The question was at which share of Ni replaced by Cu the volume per atom of AlNi (CsCl type) came to 13.4 Å³, within 0.1 Å³. This was answered by PBE calculations in VASP. The runs were limited to 0, 25, 50, 75 and 100 %. No other settings were possible.

Run 1 was made at 50 % and gave 12.7 Å³. Too low. With only one point the direction was not known, so a second run followed at 0 %, giving 12.1 Å³. The change went away from the target. Reversed to 100 %, which gave 13.4 Å³. That met the target within the tolerance. The search was closed after three runs.